This section seeks the pressure for which Sb2Te2S (R3m) attains a density of 6.83 g/cm³, allowing a deviation of 0.03 g/cm³. The density is calculated with PBE+D3(BJ) using the unnamed code. Runs were possible at 0, 1.5, 3 and 6 GPa only, and the discussion below is confined to these settings.

Beginning at 3 GPa, the first run returns 6.56 g/cm³.

At 6 GPa, the calculation gives 6.85 g/cm³. This setting was selected because the preceding value was too low and because pressure raises the density.

The deviation from the target is within the tolerance. The search is accordingly complete after two runs.